To find the strain along [111] under uniaxial stress that gives CaO (rock salt) a volume per atom of 13.50 Å³ (within 0.01 Å³), I ran VASP 6.6.1 with PBEsol at several settings. The calculations can only be done at -1.6, -0.8, 0, +0.8 and +1.6 %, so those are the values to pick from.

First I tried 0 %. The result was 13.62 Å³. The value is too high. From physics, stretching a crystal usually gives it more volume. So the next run uses -0.8 %. The result is 13.56 Å³. A straight line through the last two runs reaches the target at about -1.60 %. The nearest available setting is -1.6 %. It gave 13.50 Å³. This lies within the tolerance of the target. The search took three runs.